# Screening films with (110) faces for a given electron affinity

The question here is which of 14 films with (110) faces has an electron affinity of 1.689 eV, within 0.100 eV. The electron affinity was calculated with PBE+D4 in VASP, for one candidate at a time. All structures were taken from an earlier relaxation with PBEsol.

For each candidate, the band gap is already known from earlier calculations, as listed below.

```
candidate     crystal structure                     film  band gap (eV)
CdSe(110)           zinc blende                   12.9 Å            1.2
GaP(110)                      –   10 Å, P at the surface            0.9
InP(110)                      –    8 Å, P at the surface            1.3
Si2N2O(110)              Cmc2_1                   14.1 Å            3.7
RbBr(110)             CsCl type                   11.5 Å            3.7
ZnSe(110)           zinc blende                   10.0 Å            1.9
Hg2TeSe(110)             Pmc2_1                    7.7 Å            0.6
Ga5B2N7(110)                  –   11 Å, B at the surface            1.3
GaN(110)                      –  11 Å, Ga at the surface            1.6
In2SbAs(110)                  –   9 Å, Sb at the surface            0.6
CaSO4(110)                F-43m                   12.0 Å            4.8
MgZnO2(110)              P4/mmm                    6.4 Å            1.2
RbI(110)              CsCl type                   15.4 Å            3.2
Rb2IBr(110)              P4/mmm                   14.2 Å            4.1
```

Among films with (110) faces, a larger band gap mostly goes with a smaller electron affinity, according to earlier results. This guides which candidate to try next.

1. For the first candidate, MgZnO2(110), the calculation yields an electron affinity of 3.233 eV.
2. This is above the target, so we turned to RbI(110), whose band gap of 3.2 eV is larger. Its result is 1.685 eV.

This crystal is the one we were looking for, and the search ends here.